At which biaxial strain in the (0001) plane does the volume per atom of ZrHfCN (P-6m2) reach 11.907 Å³, within 0.030 Å³? We answer this with AM05 calculations in SIESTA. Calculations can be done at -3, -2, -1 and 0 % only, which sets the resolution of the answer.

We start at -3 % and obtain 11.550 Å³. The current result is too low, and stretching a crystal usually gives it more volume. The search accordingly continues with -1 % and obtains 11.920 Å³. That meets the target of 11.907 Å³ within the tolerance. The search ends after two runs. Between the calculated points, 11.907 Å³ itself would fall at roughly -1.07 %.